**Using the pressure to reach a target minimum direct gap for B2PN (Amm2)**

Using optB88-vdW in SIESTA, we will search for the pressure at which the minimum direct gap of B2PN (Amm2) comes to 1.17 eV, allowing a deviation of 0.01 eV. One detail to keep in mind is that the crystal structures were relaxed with r2SCAN+D3(BJ) before these calculations were made. Before you choose, check which settings are available. The calculations exist only for 0, 1, 2 and 3 GPa.

The first calculation, at 0 GPa, gives 1.37 eV.
The first run already used a setting at the end of the range, and its value came out too high. That leaves only the settings on one side of it, so the next run uses 1 GPa. It gives 1.27 eV.
From the last two runs, a linear estimate puts the target at roughly 2.0 GPa. We take 2 GPa, the nearest available setting, and obtain 1.17 eV.
Since this lies within the tolerance, no further runs are needed.